Here the search is over 10 crystals that contain sulfur for an elastic constant C12 of 71.8 GPa, allowing 2.0 GPa. The calculations are done one at a time with r2SCAN+rVV10 in VASP. For each candidate we already have the volume per atom from earlier calculations:

| candidate | volume per atom (Å³) |
|---|---|
| LuHS (P4/nmm) | 14.254 |
| MoS2 (P6_3/mmc) | 18.050 |
| MgCdHgS3 (P3m1) | 24.424 |
| PtSnS4 (P3m1) | 21.159 |
| PbS (rock salt) | 26.081 |
| TiS2 (P6_3mc) | 19.608 |
| HgS (P3_221) | 24.050 |
| Mg2SeS (P-4m2) | 24.126 |
| ZrS2 (P6_3mc) | 23.107 |
| HfSnS4 (P-3m1) | 22.642 |

Earlier results for crystals that contain sulfur suggest that a larger volume per atom usually goes with a lower elastic constant C12, and we use that to guide the choice. I started with PtSnS4, whose elastic constant C12 comes out as 47.9 GPa. Too low, so the next choice is MoS2, whose volume per atom is smaller at 18.050 Å³. The result is 61.2 GPa. Drawing a straight line through the last two points, the target corresponds to a volume per atom near 15.572 Å³. The nearest remaining crystal is LuHS (14.254 Å³), which gives 71.5 GPa. This crystal matches the target within tolerance, which ends the search.